Our question: at what biaxial strain in the (001) plane does the minimum direct gap of MgTi2O5 (Cmcm) reach 2.74 eV, within 0.01 eV? We answer it with PBE calculations in VASP 6.6.1. Keep in mind that we cannot pick any setting we like. Runs exist for 0, +0.5, +1 and +1.5 % and nothing else.

Run one, at 0 %, gives 2.82 eV. The first run sat at the edge of the available settings. Its result was too high, so every remaining candidate lies on one side. We try +1 % and get 2.74 eV. The result lies within the tolerance. The search is over after two runs.